At which strain along [001] under uniaxial stress does W3Mo2 (Fmmm) have a uniaxial stress of 3.155 GPa? Tolerance 0.300 GPa. Runs use SevenNet-l3i5 in SevenNet. We can compute at -1.5, -0.75, +0.75 and +1.5 % and at no other settings.

Run 1, at +0.75 %, gives 1.514 GPa. The result is too low. From physics, more stretching needs more tensile stress. So the search goes to +1.5 %. It gives 3.026 GPa. This is within the tolerance of the target. The search ends.